Finding the thickness of a film with (11-20) faces that gives ZnTe (wurtzite) the wanted minimum direct gap

We want to find the thickness of a film with (11-20) faces at which ZnTe (wurtzite) has a minimum direct gap of 3.07 eV, give or take 0.02 eV. To find it, we run HSE06@PBE in GPAW. One thing to keep in mind: the structures were relaxed beforehand with a different method, PBEsol. We can only run the calculation at a fixed set of settings, namely 6.4, 8.6, 10.7 and 12.8 Å.

Our first setting is 8.6 Å, and it gives 2.97 eV.

That's too low, but one run doesn't tell us which way to go, so we try 10.7 Å next. It gives 2.82 eV.

Wrong direction. So we switch to the other side and try 6.4 Å, which gives 3.08 eV.

This result is within the tolerance, which ends the search.